The question addressed here is what strain along [110] under uniaxial stress gives Al5Ni3Cu2 (P4/mmm) a transverse strain of -0.88 %, allowing a deviation of 0.10 %. It is answered by calculations with PET-OMat-S in UPET 0.3.1. The available settings are limited to -3, -1.5, +1.5 and +3 %.

A first calculation at -1.5 % gives a value of 0.52 %. So far the value is too high. It is known that a crystal that is stretched in one direction usually shrinks across it. The search therefore continues with +1.5 %, and the result is -0.47 %. Fitting a straight line to the two most recent points suggests about +2.7 %. The closest setting that can be used is +3 %, where the result is -0.87 %. This agrees with the target of -0.88 % within the tolerance, and the search ends after three runs.